Task: find the pressure at which GeSe2 (I-42d) has a minimum direct gap of 2.02 eV (tolerance 0.04 eV). Method: r2SCANh, in VASP 6.6.1. The crystal structures were relaxed beforehand with HSE06. Given: calculations can be carried out at 0, 2, 4, 6 and 8 GPa and at no intermediate or further setting.

Run 1 (0 GPa): 2.82 eV.

Since the first run already sat at an end of the range and came out too high, every remaining candidate lies on one side of it. Next: 2 GPa. Result: 2.76 eV.

The last step went the right way but not far enough, so 4 GPa, further on, is next. It gives 2.62 eV.

Not yet at the target, though moving toward it. Run at 6 GPa: 2.30 eV.

The last two runs, joined by a straight line, put the target near 7.7 GPa. Run at 8 GPa, the closest available: 2.04 eV.

This is close enough to the target, and the search ends here after five runs.